Our aim was to locate the pressure at which TiOF2 (P4/mmm) has a lattice parameter c of 3.615 Å, allowing a deviation of 0.001 Å, and we did this through a series of LDA calculations in ABINIT 10.8.3. Only the settings 0, 1.5, 3, 4.5 and 6 GPa were available for runs, and no values between them have been computed.

The search opened with a run at 6 GPa, which gave 3.608 Å. Since pressure usually shortens the lattice parameters, and the value found so far was too low, the search shifted to 4.5 GPa, where the result was 3.615 Å. This lies within the tolerance, so the search ended here after two runs.